Search over pressure for a chosen band gap of Ti2SiPbO8 (P3m1)

The target was a band gap of 2.48 eV for Ti2SiPbO8 (P3m1), within 0.02 eV, reached by varying the pressure. The calculations used LDA in CP2K. Runs were possible only at 0, 1, 2, 3 and 4 GPa.

The search started at 0 GPa, which gave 2.16 eV. Since the opening run sat at the edge of the available settings and came out too low, only one direction was left to search. 1 GPa followed and returned 2.27 eV. A straight line through the two latest runs gave about 2.9 GPa for the target, so the next run was at 3 GPa, the closest available. It gave 2.48 eV. As this lay within the tolerance, the search stopped here, having used three runs.